### The biaxial strain in the (0001) plane at which Zn2AsI (R3m) reaches a target density

For Zn2AsI (R3m), we search for the biaxial strain in the (0001) plane that gives a density of 5.121 g/cm³ within 0.010 g/cm³. The calculations use WC in SIESTA. Calculations are possible at -1, 0, +1 and +2 % and at no intermediate or further settings.

At −1 %, the first run yields 5.205 g/cm³. The value so far is too high. Since stretching a crystal usually lowers its density, the next run moves to +1 %, which gives 5.049 g/cm³.

From a linear estimate through the last two runs, the target lies at about +0.1 %. The closest setting we can use is 0 %, which gives 5.121 g/cm³. This lies within the tolerance of the target, so the search ends.

The runs described so far appear in the following table in the order of their completion.

```
strain (%),density (g/cm³)
-1,5.205
1,5.049
0,5.121
```